Screening of crystals of two elements for a target elastic constant C12

Calculations with WC in GPAW 26.7.0 were run one candidate at a time to find which of 10 crystals of two elements gives an elastic constant C12 of 40.7 GPa within 6.0 GPa. Earlier calculations had given the following values of mean nearest-neighbour distance for the candidates.

```
candidate           mean nearest-neighbour distance (Å)
LiMg (CsCl type)                                   2.97
PtSe (rock salt)                                   2.61
SiGe (zinc blende)                                 2.41
TaC (zinc blende)                                  2.08
CdSe (zinc blende)                                 2.63
ZnCu (CsCl type)                                   2.53
CeS (rock salt)                                    2.81
LiAu (CsCl type)                                   2.67
LaZn (CsCl type)                                   3.20
GaN (rock salt)                                    2.12
```

For crystals of two elements, earlier results indicated that the elastic constant C12 was mostly lower where the mean nearest-neighbour distance was larger. The search made use of this. Run one was done for SiGe and gave 53.7 GPa. Too high. The next candidate, ZnCu, had a larger mean nearest-neighbour distance (2.53 Å) and gave 131.8 GPa. The result for ZnCu moved away from the target, contrary to the rule of thumb, so the mean nearest-neighbour distance was not all that counted. The search continued. To bring the value down, a larger mean nearest-neighbour distance was needed. LaZn, at 3.20 Å, was calculated and returned 43.6 GPa. The result met the target of 40.7 GPa within the tolerance, so this was the crystal being sought.